## A step-by-step search among crystals that contain indium for a target minimum direct gap

The target is a minimum direct gap of 1.064 eV, with a tolerance of 0.070 eV. There are 9 crystals that contain indium to choose from. We calculate them one at a time, with WC in Quantum ESPRESSO. Before we start, let us look at what is known. Earlier calculations provide the volume per atom of each candidate. The table lists them.

```json
[
  {"candidate": "GaInCu2O4", "structure": "P-3m1", "volume per atom (Å³)": 12.2},
  {"candidate": "MgIn4CdO8", "structure": "F-43m", "volume per atom (Å³)": 13.3},
  {"candidate": "ScAlInN3", "structure": "P3m1", "volume per atom (Å³)": 10.7},
  {"candidate": "InAlN2", "structure": "P4/mmm", "volume per atom (Å³)": 10.8},
  {"candidate": "AlInAsP", "structure": "P3m1", "volume per atom (Å³)": 24.1},
  {"candidate": "InAlSb2", "structure": "P3m1", "volume per atom (Å³)": 31.8},
  {"candidate": "Ga3InN4", "structure": "P-43m", "volume per atom (Å³)": 12.4},
  {"candidate": "GaInN2", "structure": "P3m1", "volume per atom (Å³)": 13.4},
  {"candidate": "InAlSb2", "structure": "P-4m2", "volume per atom (Å³)": 31.7}
]
```

Earlier results for crystals that contain indium show a trend. Those with a larger volume per atom mostly have a smaller minimum direct gap. We use this to guide our choice.

Let us begin with GaInN2. Its minimum direct gap is 0.237 eV. The value lies below the target. The next candidate should have a smaller volume per atom. ScAlInN3 has 10.7 Å³, and it gives 2.192 eV. A straight line through the last two results puts the target at a volume per atom of about 12.3 Å³. Of the remaining candidates, Ga3InN4 comes nearest (12.4 Å³), and it gives 0.900 eV. By a straight line through the last two points, the target lies near 12.2 Å³ in volume per atom. GaInCu2O4 (12.2 Å³) is nearest and gives 1.018 eV. So this crystal matches the target of 1.064 eV. We can stop the search now.